Task: find the strain along [111] under uniaxial stress at which the mean nearest-neighbour distance of PbS (rock salt) reaches 3.012 Å, within 0.001 Å. Each run calculates the mean nearest-neighbour distance with PBE in GPAW 26.7.0. The available settings are 0, +1.2, +2.4 and +3.6 %. Runs at other settings are not possible.

Starting at 0 %, the result is 3.000 Å.

With the value too low, the search moves toward +2.4 % because stretching a crystal usually moves its atoms apart. That run gives 3.009 Å.

Drawing a straight line through the last two runs puts the target at about +3.2 %. The run at +3.6 %, nearest to it, gives 3.014 Å.

No setting meets the tolerance. +2.4 % and +3.6 % are neighbours whose results bracket 3.012 Å, and the closer of the two is +3.6 % at 3.014 Å. Linear interpolation places the target near +3.1 %.